Using optB88-vdW in CP2K, I calculate the minimum direct gap of 12 crystals of three elements one at a time until one gives 1.1 eV within 0.1 eV.

For each candidate, the formation energy is available from earlier calculations:

| candidate | structure | formation energy (eV/atom) |
|---|---|---|
| WMo3Te8 | P-6m2 | -0.125 |
| RbAuI3 | C2/m | -1.022 |
| Hf5Se8S2 | P-3m1 | -1.533 |
| TiPtGe | half-Heusler | -0.847 |
| HfNCl | Pmmn | -2.191 |
| CdGe2Br6 | P-3m1 | -1.005 |
| MgCdS2 | P4/mmm | -1.142 |
| Au2GeS3 | Cc | -0.152 |
| MoTeSe | P6_3mc | -0.403 |
| LaTlSe2 | R-3m | -1.502 |
| GeBi2Te4 | R3m | -0.204 |
| VAlC2 | P6_3mc | -0.070 |

My choice was guided by earlier results for crystals of three elements. In these, a higher formation energy mostly comes with a smaller minimum direct gap. Starting with HfNCl, I obtain a minimum direct gap of 2.3 eV. That is too high, so I take a crystal with a higher formation energy next: CdGe2Br6, with -1.005 eV/atom. It gives 2.2 eV. The result is too high. I move to a higher formation energy and try VAlC2 (-0.070 eV/atom), which gives 0.9 eV. From a straight line through the last two points, the target should lie at a formation energy of about -0.214 eV/atom. Among the remaining crystals, GeBi2Te4 at -0.204 eV/atom is closest. It gives 0.4 eV. The result for GeBi2Te4 moved away from the target, against the rule of thumb, so the formation energy is not all that counts. I continue the search. Since the value is below the target, I choose TiPtGe, whose formation energy is lower at -0.847 eV/atom. Its result is 1.7 eV. The last two results, joined by a straight line, suggest a formation energy of about -0.550 eV/atom. I take MoTeSe (-0.403 eV/atom) as the nearest candidate left and get 1.1 eV. This is the crystal I was looking for.